Search among films that contain mercury for a given ionisation energy

Using PBEsol in the unnamed code, candidates from 9 films that contain mercury are calculated in turn to find an ionisation energy of 5.72 eV, within 0.02 eV. The candidates, with mean nearest-neighbour distance as known from earlier calculations:

```
candidate	crystal structure	film	mean nearest-neighbour distance (Å)
GaHgSbTe(11-20)	R3m	4.4 Å	2.635
CdHgTeS(11-20)	R3m	6.5 Å	2.559
ZnCd2HgO4(11-20)	P3m1	8.7 Å	2.039
Ga2HgSe2(010)	C2/m	3.7 Å	2.541
Hg2SeS(11-20)	P3m1	8.5 Å	2.508
Zn3Hg2Se5(100)	Imm2	4.1 Å	2.412
Hg5Te2Se2S(11-20)	R3m	4.4 Å	2.597
Zn3Hg2TeS4(11-20)	–	8 Å, Te at the surface	2.368
ZnHgSe2(100)	Pna2_1	7.2 Å	2.434
```

In films that contain mercury, mean nearest-neighbour distance is a useful guide, since earlier results mostly pair a larger mean nearest-neighbour distance with a lower ionisation energy.

Hg5Te2Se2S(11-20) is calculated first and gives 5.21 eV. Since the value is too low, Zn3Hg2TeS4(11-20) is tried next for its smaller mean nearest-neighbour distance of 2.368 Å. It gives 5.53 eV. That is below the target, so the next candidate should have a smaller mean nearest-neighbour distance: ZnCd2HgO4(11-20), whose mean nearest-neighbour distance is 2.039 Å. It gives 5.72 eV. The search ends here, with this crystal as the answer.